The task is to find, among 12 crystals that contain bismuth, a crystal with a longitudinal speed of sound of 3.61 km/s, to within 0.05 km/s, calculating one candidate at a time with PET-OMat-S+D3(BJ) in UPET.

Here is the mean nearest-neighbour distance for each candidate, taken from earlier calculations:

```
candidate,structure,mean nearest-neighbour distance (Å)
NaLi5Bi2,P3m1,2.77
Lu3NiPt2Bi3,Imm2,2.77
Al3In3Bi3As2P,Cm,2.54
ZrTiCo2Bi2,P-4m2,2.62
NaBeBi,P6_3/mmc,2.75
BiSbTe3,P2/m,3.05
Ag2BiPS4,C2/m,2.60
Ca3BiCl3,Pm-3m,2.99
LuNiBi,half-Heusler,2.73
Mg3Bi2,P-3m1,2.95
BiSbTe2Se,Cm,2.97
InBi2SbTe3Se3,Cm,2.87
```

Among earlier results for crystals that contain bismuth, those with a larger mean nearest-neighbour distance mostly have a lower longitudinal speed of sound, so that is what guides the choice here. The first candidate is LuNiBi, with a longitudinal speed of sound of 3.85 km/s. We're above the target, so we pick Lu3NiPt2Bi3, whose mean nearest-neighbour distance of 2.77 Å is larger. That gives 3.63 km/s. So this is the crystal we were looking for.